Which pressure puts the mean nearest-neighbour distance of Sr2MgTeO6 (P4/mmm) at 2.0407 Å, within 0.0010 Å? Calculations with LDA in VASP settle it. Runs are only available at 0, 2, 4 and 6 GPa.

The first run, at 0 GPa, gives 2.0512 Å.

The value is too high, and since pressure usually brings the atoms closer together, the next run uses 2 GPa. It gives 2.0438 Å.

Correct direction, too small a step. Next run at 4 GPa: 2.0365 Å.

The target of 2.0407 Å lies between the results for 2 GPa and 4 GPa, which are adjacent settings, yet neither is within the tolerance. 2 GPa comes closest at 2.0438 Å. Linear interpolation puts the crossing near 2.8 GPa.